## Target transverse strain of Sr2RuSnO6 (I4/m) by varying the strain along [100] under uniaxial stress

At which strain along [100] under uniaxial stress does the transverse strain of Sr2RuSnO6 (I4/m) reach −0.7 %, within 0.1 %? Calculations with PBE in VASP answer this. The calculations are limited to -2.4, -1.2, +1.2 and +2.4 %.

First result: 0.4 %, at −1.2 %. +1.2 % is run next, because the value is too high and a crystal that is stretched in one direction usually shrinks across it. It gives −0.4 %. A linear estimate from the last two runs puts the target at about +2.1 %, so we run the closest setting, +2.4 %, and get −0.7 %. This lies close enough to the target of −0.7 %, and the search is complete after three runs.